# Screening crystals of space group P6/mmm by linear thermal expansion coefficient at 300 K

We calculate the linear thermal expansion coefficient at 300 K of 15 crystals of space group P6/mmm one after another, with PET-OMAD-S in UPET 0.3.1, until one lands within 0.70 ×10⁻⁶/K of 7.70 ×10⁻⁶/K.

From earlier calculations, the candidates have the following formation energies:

```json
[
  {"candidate": "HfNb3B8", "formation energy (eV/atom)": -0.859},
  {"candidate": "YB2", "formation energy (eV/atom)": -0.629},
  {"candidate": "HfAl3B8", "formation energy (eV/atom)": -0.251},
  {"candidate": "MgSc3B8", "formation energy (eV/atom)": -0.697},
  {"candidate": "Hf3NbB8", "formation energy (eV/atom)": -0.992},
  {"candidate": "CaZn5", "formation energy (eV/atom)": -0.248},
  {"candidate": "YCu5", "formation energy (eV/atom)": -0.185},
  {"candidate": "SrGa2", "formation energy (eV/atom)": -0.513},
  {"candidate": "Mg3ScB8", "formation energy (eV/atom)": -0.316},
  {"candidate": "HfTa3B8", "formation energy (eV/atom)": -0.814},
  {"candidate": "Hf3TiB8", "formation energy (eV/atom)": -1.052},
  {"candidate": "YZr3B8", "formation energy (eV/atom)": -0.970},
  {"candidate": "VB2", "formation energy (eV/atom)": -0.796},
  {"candidate": "SrZn5", "formation energy (eV/atom)": -0.215},
  {"candidate": "CaPt5", "formation energy (eV/atom)": -0.493}
]
```

Among crystals of space group P6/mmm, earlier results show that a higher formation energy mostly goes with a larger linear thermal expansion coefficient at 300 K. This guides the choice.

The candidate YZr3B8 goes first and gives 5.55 ×10⁻⁶/K. That is too low, so the next candidate has a higher formation energy: HfNb3B8, at -0.859 eV/atom. It gives 5.67 ×10⁻⁶/K. The result stays under the target. The next candidate, VB2, has a higher formation energy (-0.796 eV/atom) and gives 5.23 ×10⁻⁶/K. The rule of thumb fails for VB2, whose result lies further from the target. Other factors than the formation energy matter too. Since the value is too low, we choose MgSc3B8, whose formation energy is higher at -0.697 eV/atom. Its result is 6.90 ×10⁻⁶/K. The last two results, joined by a straight line, call for a formation energy near -0.650 eV/atom. Among the candidates left, YB2 at -0.629 eV/atom comes nearest and gives 7.39 ×10⁻⁶/K. That is within the tolerance, so this crystal is the one sought. The search stops here.